This workflow searches 10 films with (110) faces that contain selenium for an ionisation energy of 5.617 eV, accepting results within 0.050 eV. Each candidate is calculated in turn with HSE06 in VASP. Structural relaxation was carried out separately, using PBE, before the properties were calculated.

The band gap of each candidate is known from earlier calculations and is listed below.

```
candidate      crystal structure                     film  band gap (eV)
PbSe(110)              rock salt                    4.4 Å          2.208
HgSe(110)            zinc blende                   20.0 Å          0.507
InAgSe2(110)               I-42d                    6.6 Å          2.214
Zn3Se2S(110)                   –   12 Å, S at the surface          2.663
GeSe2(110)                 I-42d                   12.8 Å          2.382
Zn3TeSe2(110)                  –  12 Å, Te at the surface          2.269
HgCdSe2(110)              Pmn2_1                   11.4 Å          1.492
CaSe(110)              rock salt                    6.3 Å          1.978
ZnSe2(110)                  Pa-3                    6.7 Å          1.645
AlAgSe2(110)               I-42d                   10.7 Å          2.592
```

The choice of candidate is guided by earlier results for films with (110) faces that contain selenium: in these, the band gap and ionisation energy mostly rise together, so a larger band gap points to a higher ionisation energy. The first candidate is AlAgSe2(110), with a calculated ionisation energy of 6.459 eV. The result lies above the target. We therefore move to a smaller band gap and try ZnSe2(110) (1.645 eV), which gives 5.642 eV. This crystal meets the target of 5.617 eV, which concludes the search after two runs.